Target for this search: a volume per atom of 17.024 Å³, within 0.800 Å³, among 15 crystals of two elements. The candidates are calculated one by one with vdW-DF-C09 in SIESTA 5.4.2. The following table gives the known mean atomic mass of each candidate.

```
candidate	mean atomic mass (u)
Ti5Ir3 (P4/mmm)	102
TiS2 (CdI2 type)	37
In2O3 (P-3m1)	56
Ni2Cu3 (Immm)	62
GaSb (P4_2/mnm)	96
Ti2Ga (P6_3/mmc)	55
TiCl3 (P-31m)	39
PtSn4 (Ccce)	134
TiO2 (Pbcn)	27
LiBi (P4/mmm)	108
BiSb (R3m)	165
SnS2 (CdI2 type)	61
ScAl3 (Cu3Au type)	31
GaSe (rock salt)	74
NiAs (NiAs type)	67
```

In earlier work on crystals of two elements, crystals with a higher mean atomic mass have mostly shown a larger volume per atom. The next candidate is chosen with this in mind. The search began with TiCl3. Its volume per atom came out as 21.824 Å³. Too high. Following the rule of thumb, TiO2 was chosen next for its lower mean atomic mass of 27 u, and it gave 10.168 Å³. The value lies below the target. The next calculation was for TiS2, which has a higher mean atomic mass (37 u), and the result was 18.159 Å³. A linear estimate from the last two results placed the target at a mean atomic mass of about 36 u. The nearest candidate left was ScAl3 (31 u), which gave 17.195 Å³. The result matches the target of 17.024 Å³, so this is the crystal that was looked for. The search took four runs.